Pressure and the mean nearest-neighbour distance of Sb (R-3m)

This section records a search for the pressure at which the mean nearest-neighbour distance of Sb (R-3m) equals 2.9195 Å to within 0.0007 Å. All runs used PBEsol in VASP 6.6.1. My runs can be set up at 0, 0.5, 1 and 2 GPa and nowhere else.

The first run, at 1 GPa, gives 2.9268 Å. The current value is too high. From physics, pressure usually brings the atoms closer together. The next setting is therefore 2 GPa, and there the value is 2.9198 Å. With this result the search is finished, after two runs in total.